What biaxial strain in the (0001) plane gives Sc2GaInO6 (R3) the mean nearest-neighbour distance we are after

The aim here is to find the biaxial strain in the (0001) plane at which Sc2GaInO6 (R3) has a mean nearest-neighbour distance of 2.038 Å, give or take 0.001 Å, using calculations with PET-OMat-S in UPET 0.3.1. The calculations can only be run at a fixed set of settings, however: -2.25, -1.5, -0.75 and 0 %.

The opening run is made at -0.75 % and returns 2.031 Å.

Because stretching a crystal usually moves its atoms apart, a value that is too low points towards 0 %. Running that setting yields 2.038 Å. That is within the tolerance, so the search stops here.